The task is to find, among 11 crystals that contain germanium, a crystal whose shear modulus is 32 GPa to within 2 GPa. The shear modulus is computed with MACE-MPA-0 in MACE, one crystal after another. Earlier calculations give the volume per atom of each candidate, as listed in the table below.

```
candidate    structure  volume per atom (Å³)
YMn6Ge5Sn        P-6m2                  15.3
GePbO4            Cmmm                  12.1
SiGe9              R3m                  23.0
Sc2Ge2Te5           Cm                  29.8
Ba3Al3Si2Ge        R32                  27.7
CaHfRu4Ge4        C2/m                  17.6
Si8Ge3Sn          P3m1                  22.3
CoNiRuGe6         C2/c                  16.1
CoPtGe2         Pmn2_1                  15.0
CoPt3Ge4            Pm                  15.9
SiGe4C5             Cm                  12.1
```

What we know from crystals that contain germanium is that a larger volume per atom tends to come with a lower shear modulus. The choice of candidates follows from this.

The first calculation, for GePbO4, gives 75 GPa. The value exceeds the target. Next is SiGe9, with a larger volume per atom, namely 23.0 Å³. The calculation gives 43 GPa. Drawing a straight line through the last two results, we expect the target at a volume per atom of roughly 26.7 Å³. We take Ba3Al3Si2Ge (27.7 Å³) and obtain 31 GPa. The search ends here, since this is the crystal we wanted.